# Finding a target Grüneisen parameter among crystals that contain gallium

Which of 12 crystals that contain gallium has a Grüneisen parameter of 0.756, within 0.030? The Grüneisen parameter is calculated with PBEsol in VASP, one candidate at a time. Listed below is the shear modulus for each candidate, taken from earlier calculations.

| candidate | structure | shear modulus (GPa) |
|---|---|---|
| GaAlN2 | I-42d | 112.4 |
| GaInO2 | R-3m | 74.6 |
| Ga2SbP | I-42d | 40.9 |
| AlGa3Sb4 | P-43m | 30.6 |
| NbGaFe2 | Heusler | 122.8 |
| GaF3 | R-3c | 45.4 |
| AlGaCu2Se4 | I-4 | 30.1 |
| Ga4AsP3 | R3m | 50.8 |
| GaAl3As4 | Pm | 39.0 |
| Ga4SbAs2P | P-42m | 40.5 |
| Ga3InP4 | I-42m | 46.5 |
| Ga3AlN4 | Cm | 110.3 |

Earlier results for crystals that contain gallium show that those with a higher shear modulus mostly have a larger Grüneisen parameter. This guides the choice. A first calculation, for Ga2SbP, returns 0.669. Too low. Turning to a higher shear modulus, the next candidate is Ga4AsP3 (50.8 GPa), which gives 0.744. The search ends here, after two runs: this crystal meets the target, 0.756.